Which of 14 crystals that contain indium has a mean nearest-neighbour distance of 2.41 Å, within 0.03 Å? The mean nearest-neighbour distance is calculated for one candidate at a time, with MACE-MPA-0 in MACE.

The following table lists the candidates with their mean atomic mass, known beforehand.

| candidate | mean atomic mass (u) |
|---|---|
| InAg2 (R-3m) | 110.2 |
| AlGaIn2As2P2 (P1) | 67.3 |
| Y3InN4 (R-3m) | 54.7 |
| Ga2In4Sb3As3 (Amm2) | 99.1 |
| KMg2InS4 (I-42m) | 41.3 |
| In2CuSbSe2 (I-4m2) | 95.5 |
| GaIn4As5 (R3m) | 90.4 |
| AlGaInN3 (Cm) | 42.3 |
| GaIn5As5N (Cm) | 86.0 |
| In5SbAs4 (R3m) | 99.6 |
| AlGaIn2O4 (P-31m) | 48.8 |
| Al3Ga2InAs6 (Pm) | 65.4 |
| Al3In2BN6 (P3m1) | 33.8 |
| Al2In4Sb3P3 (P3m1) | 81.0 |

Among crystals that contain indium, a higher mean atomic mass mostly goes with a larger mean nearest-neighbour distance. This follows from earlier results and guides the search. The first candidate is AlGaIn2As2P2. Its mean nearest-neighbour distance comes out at 2.46 Å. Too high. A crystal with a lower mean atomic mass is next. Al3Ga2InAs6 has 65.4 u and gives 2.49 Å. For Al3Ga2InAs6, the value moved away from the target. The rule of thumb fails here, and the mean atomic mass alone does not decide the result. The search continues. Since the value is too high, we move to a lower mean atomic mass. The candidate is Y3InN4 (54.7 u), which gives 2.42 Å. This is the crystal we were looking for. No more candidates are needed.